Which thickness of a film with (001) faces gives PdTe2 (Pa-3) a mean nearest-neighbour distance of 2.726 Å, within 0.001 Å? Calculations with PBE, carried out in the unnamed code, settle this. Calculations are available only at 6.7, 10, 13.4 and 16.7 Å.

The first setting tried is 16.7 Å. It gives 2.741 Å. The opening run, at an outermost setting, returned a value above the target. All remaining candidates lie on one side of it. The search continues with 13.4 Å, which gives 2.738 Å.

The last step went the right way but not far enough. The next run is at 6.7 Å, further on. It gives 2.717 Å. One result at 6.7 Å and one at 13.4 Å lie on either side of the target. An intermediate run at 10 Å gives 2.726 Å. With this value the target is reached within the tolerance. The search is complete.